### Locating the pressure that yields a desired volume per atom for HfO2 (fluorite)

This section locates the pressure at which the calculated volume per atom of HfO2 (fluorite) equals 10.74 Å³, within 0.03 Å³. All runs use PBE in Quantum ESPRESSO. No setting other than 0, 4, 8 and 12 GPa can be sampled.

We start at 0 GPa and obtain 11.00 Å³. 4 GPa is chosen next because the value is too high and pressure lowers the volume per atom. This run gives 10.83 Å³. The step was too small, though correctly directed. The next run, at 8 GPa, gives 10.68 Å³. Between the neighbouring settings 4 GPa and 8 GPa, the results enclose the target of 10.74 Å³ without either falling inside the tolerance. The best available value is 10.68 Å³, obtained with 8 GPa. Interpolating linearly, the target would be reached at about 6.4 GPa.